In this example, the pressure is sought at which the band gap of Al2CuAuSe4 (I-4) reaches 1.50 eV, within 0.01 eV. The question is answered by calculations with LMBJ in VASP 6.6.1. Before these calculations, the crystal structures had been relaxed with HSE06. Calculations can be run only at the following settings: 0, 1, 2 and 4 GPa.

At 0 GPa, the first run gives 1.38 eV. The first run was made at an end of the range, and the value obtained was too low. Only the settings on one side therefore remain, so 2 GPa is tried next. It gives 1.50 eV. The difference from the target, 1.50 eV, is now within the tolerance, so the search can be ended.